**Memo: mean nearest-neighbour distance requirement and candidate selection among crystals that contain scandium**

Question: which of 12 crystals that contain scandium has a mean nearest-neighbour distance of 2.02 Å, within 0.03 Å? The mean nearest-neighbour distance is calculated for one candidate at a time with PBEsol in VASP. The mean atomic mass of every candidate is already known and is listed below.

```
candidate           mean atomic mass (u)
KSc2AgS4 (P2/m)                    45.64
ScBN2 (R-3m)                       20.95
LaScPbO4 (I4mm)                    65.01
ScAlInN3 (C2/c)                    38.13
ScAl2GaN4 (P3m1)                   28.08
CuScO2 (P-6m2)                     35.12
Sc3Al2InN6 (C2/m)                  32.31
ScIn3Si4O14 (C2)                   32.99
ScTaVAlO8 (I-4)                    35.99
LaSc2S4Cl (P4/mmm)                 49.06
Y2Sc3InN6 (P3m1)                   42.63
KScRu2O6 (I-42m)                   38.22
```

Guided by earlier results for crystals that contain scandium, where a higher mean atomic mass mostly came with a larger mean nearest-neighbour distance, the search picks candidates accordingly.

Run 1: ScTaVAlO8, with 1.87 Å. Too low. Moving to a higher mean atomic mass, the next candidate is Y2Sc3InN6 (42.63 u), which gives 2.30 Å. From the last two results, a linear estimate calls for a mean atomic mass of roughly 38.31 u. Next is KScRu2O6, with 38.22 u, returning 2.03 Å. Since this crystal fits, the search stops after three runs.